Which of 10 crystals that contain lithium has a density of 3.1 g/cm³, within 0.1 g/cm³? Calculations with PBE in Quantum ESPRESSO 7.5 are run for one candidate at a time.

The following table gives the known mean atomic mass of each candidate.

```
candidate          mean atomic mass (u)
Li2ZnSnS4 (I-42m)                 40.78
LiNO3 (R-3c)                      13.79
LiTaO3 (P4/mbm)                   47.18
LiTiS2 (R-3m)                     29.73
LiBr (NiAs type)                  43.42
LiAgSnSb2 (P-4m2)                 95.41
Li2AsPS6 (Cm)                     31.21
CsLi3S2 (P-3m1)                   36.31
LiAsSe2 (Cc)                      59.95
LiY3Mg2Pd2 (R-3m)                 66.89
```

The choice among candidates rests on a trend seen earlier for crystals that contain lithium. There, a higher density mostly accompanies a higher mean atomic mass.

The search starts with LiTaO3, which gives 6.8 g/cm³. This result is too high. A crystal with a lower mean atomic mass is taken next. This is LiNO3, with a mean atomic mass of 13.79 u, and it gives 2.3 g/cm³. The value falls short of the target, so the search moves to a higher mean atomic mass. The next candidate, LiTiS2, has 29.73 u. It yields 3.1 g/cm³. It meets the target of 3.1 g/cm³ within the tolerance. The search ends after three runs.